## Looking through crystals with the rock-salt structure that contain selenium for a given volume per atom

So here's the problem: of 8 crystals with the rock-salt structure that contain selenium, which one has a volume per atom of 22.7 Å³, to within 0.3 Å³? We'll compute the volume per atom one candidate at a time, with AM05 in SIESTA.

The mean atomic mass of every candidate is known in advance, so here it is.

```
candidate  mean atomic mass (u)
SnSe                      98.84
CdSe                      95.69
YSe                       83.94
LaSe                     108.94
PbSe                     143.09
MgSe                      51.64
GeSe                      75.80
BaSe                     108.15
```

We can lean on what is known for crystals with the rock-salt structure that contain selenium. There, those with a higher mean atomic mass have mostly shown a larger volume per atom, and this guides the choice. So we try BaSe first, and the volume per atom is 35.7 Å³. Too high. We go to a lower mean atomic mass and take GeSe, whose mean atomic mass is 75.80 u. That gives 22.5 Å³. So this crystal is the match, and the search ends after two runs.